**Following the lattice parameter a of MnCdTe2 (R3m) as the pressure changes, up to the target value**

We want the pressure at which MnCdTe2 (R3m) has a lattice parameter a of 4.533 Å, give or take 0.004 Å. To find it we run PET-OMat-S calculations with UPET. Keep in mind, though, that runs are possible at 0, 0.5, 1 and 2 GPa and nowhere in between.

The first run is at 0 GPa, and it comes out at 4.605 Å. What we have so far is too high. Physics helps here: pressure usually shortens the lattice parameters. Following that, the next setting is 1 GPa, and it gives 4.567 Å. The linear estimate from the last two runs is about 1.89 GPa. We take 2 GPa, as close as we can get, which gives 4.535 Å. That is close enough, and with three runs made the search is finished.